The minimum direct gap of crystals that contain gallium: a screening study

Among 15 crystals that contain gallium, a crystal with a minimum direct gap of 3.2 eV, within 0.1 eV, is sought. Each candidate is calculated in turn with PBE using VASP.

Earlier calculations give the following values of mean nearest-neighbour distance for the candidates.

```
candidate    structure  mean nearest-neighbour distance (Å)
K2NaGaAs2         Ibam                                 2.90
Ga7As6P            R3m                                 2.46
YAlGa2N4         P-42m                                 1.99
LuGa3O6             R3                                 1.98
ScGa3O6          P-3m1                                 1.98
AlGa2Cu3O6        C2/m                                 1.90
AlGa5N6             R3                                 1.94
Cs4NbGaBr12       R-3m                                 2.81
Ga2O3             Ia-3                                 1.97
YScGaN3           P3m1                                 2.26
AlGa3P4          P-43m                                 2.38
K3GaP2            C2/c                                 2.74
Ga2In4AsP5          Pm                                 2.48
Al2GaInSb4       P-42m                                 2.73
ScGa2BiO6           R3                                 2.02
```

In earlier results for crystals that contain gallium, the minimum direct gap is mostly smaller when the mean nearest-neighbour distance is larger. This relation is used to select the next candidate.

The first candidate is K3GaP2, with a calculated minimum direct gap of 1.4 eV. Too low. Moving to a smaller mean nearest-neighbour distance, the next candidate is ScGa2BiO6 (2.02 Å), with a result of 3.2 eV. The target of 3.2 eV is met by ScGa2BiO6, at 3.2 eV. The search took two runs.